Which of 12 crystals that contain niobium has a formation energy of -1.41 eV/atom, within 0.10 eV/atom? The formation energy is calculated for one candidate at a time, with PBEsol in Quantum ESPRESSO.

Earlier calculations give the mean nearest-neighbour distance of each candidate. The table below lists them.

```
candidate  structure  mean nearest-neighbour distance (Å)
Ta3NbC5           Cm                                2.149
Ca2NbAlO6     P4/mmm                                2.033
Nb3Fe          Fm-3m                                2.716
La2Nb2O9        C2/m                                2.002
Ba2ZrNbO6     P4/mmm                                2.221
NbOF2         P4/mmm                                1.975
Nb2SiAs     P6_3/mmc                                2.534
NbCo2Ag      Heusler                                2.579
NbZn          P4/mmm                                2.793
NbSnPb2O6     P4/mmm                                2.182
TaNbGe2         Pmm2                                2.705
TaNbN2           P-6                                2.074
```

Earlier results for crystals that contain niobium suggest a rule. A larger mean nearest-neighbour distance mostly comes with a higher formation energy. Candidates were chosen with this in mind. First, Ta3NbC5 is tried. It gives a formation energy of -0.14 eV/atom. The result is too high. The next crystal, NbOF2, has a smaller mean nearest-neighbour distance of 1.975 Å. It yields -2.82 eV/atom. By a linear estimate, the target lies at a mean nearest-neighbour distance of about 2.067 Å. The nearest candidate left is TaNbN2 (2.074 Å). It gives -1.37 eV/atom. This crystal is the one sought. The search needed three runs in total.